A target band gap for YScGaN3 (P3m1): search over the biaxial strain in the (0001) plane

The biaxial strain in the (0001) plane is sought at which the band gap of YScGaN3 (P3m1) reaches 0.68 eV, within 0.01 eV. This is answered by calculations with revPBE+SOC in GPAW. A separate method, PBEsol, was used earlier to relax the structures. Only the settings -3.6, -2.4, -1.2 and 0 % are available for runs.

A first run at −2.4 % gives 0.75 eV.
The value is too high. Which way to go cannot be told from one run. A second run at −3.6 % gives 0.68 eV.
With this, the tolerance is met after two runs. No further runs are made.